### Crystals with the cubic perovskite structure: screening by band gap

Among 10 crystals with the cubic perovskite structure, the one with a band gap of 6.8 eV, within 0.2 eV, is sought. Candidates are calculated one after another with PBE+U, using SIESTA 5.4.2. Values of mean nearest-neighbour distance from earlier calculations are available for all candidates and are given below.

```
candidate,mean nearest-neighbour distance (Å)
CaTiO3,2.116
TiGeO3,2.111
CsMgF3,2.295
KZnF3,2.225
MgTiO3,2.091
CsCdF3,2.445
CsCaF3,2.462
CsMnF3,2.366
TiSnO3,2.146
SrHfO3,2.244
```

Earlier results for crystals with the cubic perovskite structure show that a larger mean nearest-neighbour distance mostly goes with a larger band gap. This tendency guided the choice of candidates.

The first calculation, for CaTiO3, yields a band gap of 2.2 eV. Since the result is too low, CsCdF3 is chosen next for its larger mean nearest-neighbour distance of 2.445 Å. Its calculated value is 3.3 eV. The result lies below the target, so CsCaF3, whose mean nearest-neighbour distance is larger at 2.462 Å, is calculated next. It yields 7.0 eV. Its value lies within the tolerance, and it is thus the crystal sought.